### Thickness of a film with (001) faces and the electron affinity of TiO2 (Pnma)

At which thickness of a film with (001) faces does the electron affinity of TiO2 (Pnma) come to 3.905 eV, within 0.010 eV? The question is addressed by calculations with r2SCAN, carried out in the unnamed code. Because the runs were restricted to 4.5, 9, 13.6 and 18.1 Å, intermediate settings are not considered here.

At 18.1 Å, the initial calculation yields 3.820 eV. Because the opening run at the extreme end of the range already produced a value below the target, the search could move in one direction only. At 13.6 Å the result was 3.828 eV. Although the last step went the right way, it fell short, so the next run is made further on at 9 Å. It yields 3.901 eV. In total three runs were needed, as this result falls within the tolerance.